Finding a target maximum zone-centre phonon frequency without LO shift among crystals that contain molybdenum

The goal is to find, among 10 crystals that contain molybdenum, one with a maximum zone-centre phonon frequency without LO shift of 338.9 cm⁻¹ ± 10.0 cm⁻¹. Each candidate is calculated with PBEsol in SIESTA 5.4.2.

Known values of bulk modulus from earlier calculations are collected here for all candidates.

\begin{tabular}{lrr}
\hline
candidate & structure & bulk modulus (GPa) \\
\hline
AgMoO3 & cubic perovskite & 236.1 \\
NbMo & Cmmm & 236.2 \\
TiNb2MoN4 & P3m1 & 334.2 \\
TiMoN2 & P-3m1 & 340.8 \\
HfMoN2 & P-3m1 & 314.6 \\
AlOs2Mo & Heusler & 302.2 \\
HfMo2 & cubic Laves & 216.7 \\
WMoN2 & Pmm2 & 390.1 \\
TiMoN2 & P-6m2 & 332.2 \\
HfMoN2 & P-6m2 & 313.1 \\
\hline
\end{tabular}

Previous results for crystals that contain molybdenum show bulk modulus and maximum zone-centre phonon frequency without LO shift rising together in most cases, with a higher bulk modulus usually paired with a higher maximum zone-centre phonon frequency without LO shift. This guides the selection.

The search begins with AgMoO3, whose maximum zone-centre phonon frequency without LO shift is 616.0 cm⁻¹. That is too high, so a crystal with a lower bulk modulus comes next: HfMo2, with a bulk modulus of 216.7 GPa. It gives 346.9 cm⁻¹. This crystal meets the target of 338.9 cm⁻¹ within tolerance, so the search stops.